Which of these 8 crystals of space group Amm2 has an effective electron mass of 0.909 mₑ, to within 0.020 mₑ? To find out, we calculate the effective electron mass for one candidate at a time, using LDA in GPAW. These calculations did not relax the structures themselves. The structures had already been relaxed with PBE. Before we begin, it helps to look at the minimum direct gap of each candidate. The values come from earlier calculations and are shown below.

```
candidate,minimum direct gap (eV)
Li8TiGeO8,4.348
TaPb2BiO6,1.935
Li8GePbO8,1.849
GeSnO3,2.018
ZrHf2SnO8,2.896
MgZn2CdO4,0.636
BaSrZr2O6,3.423
Sc2Ga3InN6,0.732
```

Among crystals of space group Amm2, a larger minimum direct gap mostly goes together with a larger effective electron mass, as earlier results show. This gives us a useful hint for choosing the next candidate.

We start with GeSnO3, whose effective electron mass comes out as 0.357 mₑ.

Too low. So the next pick has a larger minimum direct gap. Li8TiGeO8, with 4.348 eV, gives 0.921 mₑ.

This lies close enough to 0.909 mₑ, so the search ends with this crystal after two runs.